### Tuning the lattice parameter a of ZnPt2Sn (F-43m) by pressure

Goal: find the pressure at which the lattice parameter a of ZnPt2Sn (F-43m) equals 6.2880 Å to within 0.0080 Å. Method: PBEsol calculations in GPAW 26.7.0. The available settings are 0, 4, 8, 12 and 16 GPa. Values between them cannot be run.

At 0 GPa, the first run gives 6.3838 Å. The next run uses 8 GPa and gives 6.2895 Å. This choice follows from two facts: the value so far is too high, and pressure usually shortens the lattice parameters. This lies within the tolerance around the target, and the search is complete after two runs.